## Searching crystals of space group I4/mmm for a target density

The aim was to find, among 12 crystals of space group I4/mmm, a crystal whose density equals 8.6 g/cm³ to within 0.2 g/cm³. Each candidate was calculated in turn using PBEsol in VASP.

The candidates and their known mean atomic masses are listed in the table below.

| candidate | mean atomic mass (u) |
|---|---|
| BaCdSb2 | 123 |
| Ni2IrSi6 | 53 |
| PtRhIr2 | 171 |
| Co4NiSn10 | 99 |
| LaCo2B2 | 56 |
| Hf2SnO6 | 64 |
| ZrNi2Si2 | 53 |
| MgZn2O3 | 34 |
| Mn3Zn2O5 | 38 |
| Ba3Y2O6 | 62 |
| V2Ga | 57 |
| YBiSbBrO4 | 70 |

The selection relied on a trend seen in earlier results for crystals of space group I4/mmm, in which a higher mean atomic mass usually accompanies a higher density.

The initial candidate was V2Ga, whose density came out at 7.1 g/cm³. With the result below the target, the search moved to YBiSbBrO4, whose mean atomic mass is higher at 70 u, and obtained 7.2 g/cm³. The result lies below the target. The next candidate, Co4NiSn10, has a higher mean atomic mass (99 u) and gave 8.6 g/cm³. As the value lies within the tolerance, this is the crystal sought, found after three runs.